Goal: a mean nearest-neighbour distance of 2.6287 Å ± 0.0002 Å for Cu5AuSn2 (Amm2), by varying the biaxial strain in the (001) plane. Calculations: PBEsol, SIESTA. The available settings are -2.25, -1.5, -0.75 and 0 %, and no others.

At 0 %: 2.6294 Å. The current value is too high. As stretching a crystal usually moves its atoms apart, −0.75 % is the setting to try next. It gives 2.6288 Å. −0.75 % meets the target with 2.6288 Å. Total: two runs.